Which of 9 crystals that contain aluminium has a minimum direct gap of 0.7 eV, within 0.1 eV? We calculate the minimum direct gap one candidate at a time with r2SCAN in the unnamed code. All structures had been relaxed with PBE+D3(BJ) prior to these calculations. The following table gives the known mean atomic mass of every candidate.

| candidate | structure | mean atomic mass (u) |
|---|---|---|
| AlCuCl4 | P2/m | 38.72 |
| AlB3N4 | P-6m2 | 14.43 |
| Al3B5N8 | Pm | 15.44 |
| Al2SeS | P-6m2 | 41.25 |
| Ga3AlN4 | Imm2 | 36.52 |
| AlIn3N4 | Imm2 | 53.43 |
| AlB3N4 | Imm2 | 14.43 |
| AlB3As4 | P-6m2 | 44.89 |
| AlB3P4 | P-6m2 | 22.91 |

For crystals that contain aluminium, a smaller minimum direct gap has mostly been found together with a higher mean atomic mass, and the selection relies on this.

We start with AlCuCl4, which gives 2.3 eV. This is too high, so a crystal with a higher mean atomic mass follows: AlIn3N4, with 53.43 u. It gives 0.4 eV. The value is too low. Next comes AlB3As4, with a lower mean atomic mass of 44.89 u, giving 0.7 eV. This crystal meets the target of 0.7 eV within the tolerance, so the search stops here.